The task is to find, among 9 crystals that contain carbon, one whose formation energy is 0.822 eV/atom, within 0.050 eV/atom. Candidates are calculated one after another with r2SCAN+SOC in the unnamed code. The table below lists the mean nearest-neighbour distance for each candidate, taken from earlier calculations.

```
candidate,structure,mean nearest-neighbour distance (Å)
V3WSi2C2,P3m1,2.173
MoSiC2,P3m1,1.930
Ta2Nb4C3,P-3m1,2.192
Si2SnC5,P3m1,1.747
Nb2Mo2CN3,P3m1,2.177
MoSi2C3,P3m1,1.909
Ge3Pb2C,P3m1,2.318
Zr2GaC,P6_3/mmc,2.471
Ti2AlC,R-3m,2.302
```

For crystals that contain carbon, earlier results show that the formation energy is mostly lower where the mean nearest-neighbour distance is larger. We let this guide the search.

1. Candidate one: Zr2GaC. Result: −0.866 eV/atom.
2. Because the result is too low, MoSi2C3 is calculated next. Its mean nearest-neighbour distance of 1.909 Å is smaller, and it yields 0.040 eV/atom.
3. That's too low, so next is a crystal with a smaller mean nearest-neighbour distance: Si2SnC5, at 1.747 Å. It gives 0.820 eV/atom.

This crystal meets the target, and the search ends after three runs.